### Which pressure gives ScInO3 (R3c) the wanted change in volume per atom

For ScInO3 (R3c), we vary the pressure and calculate the change in volume per atom with PBEsol in CP2K until it meets -4.58 %, within 0.20 %. The available runs cover 3, 6, 9 and 12 GPa and no other settings.

At 12 GPa, the first calculation yields -6.05 %.

Because the first run already sits at an extreme setting and its value is too low, the search can only move in one direction. The next run takes 9 GPa and yields -4.69 %. The target of -4.58 % is met within the tolerance, so no further run is needed.